Selecting a crystal with a prescribed Young's modulus from crystals of space group I-4m2

The task is to identify which of 10 crystals of space group I-4m2 reaches a Young's modulus of 41.49 GPa within 3.00 GPa. Calculations with PET-MAD-S 1.6+D3(BJ) in UPET 0.3.1 treat one candidate at a time. The mean nearest-neighbour distance of the candidates, as obtained in earlier calculations, is summarised in the following table.

```
candidate   mean nearest-neighbour distance (Å)
Al2InAs3                                 2.4814
Mg5Te4S                                  2.6886
AlGa2Sb3                                 2.6484
Al2InSb3                                 2.6893
Al2InP3                                  2.3959
Ga3In2N5                                 1.9955
Ga3In2Sb5                                2.6882
Cd3Hg2SeS4                               2.5531
AlGa2As3                                 2.4420
Al2InBi3                                 2.7743
```

Among crystals of space group I-4m2, a larger mean nearest-neighbour distance mostly goes with a smaller value of Young's modulus, according to earlier results. The search makes use of this.

The first candidate is Cd3Hg2SeS4, with a Young's modulus of 36.90 GPa. The result lies below the target. The search therefore moves to AlGa2As3, whose mean nearest-neighbour distance is smaller at 2.4420 Å, and obtains 101.41 GPa. From a linear estimate, the target corresponds to a mean nearest-neighbour distance of about 2.5452 Å. The search continues with Al2InAs3, whose mean nearest-neighbour distance of 2.4814 Å is nearest, and obtains 88.33 GPa. Taken together with the rule that guided the search, the results so far place the mean nearest-neighbour distance of the wanted crystal between 2.4814 Å and 2.5531 Å. None of the untried candidates has a mean nearest-neighbour distance in that interval, so the search ends here after three runs. The closest result was that of Cd3Hg2SeS4, at 36.90 GPa.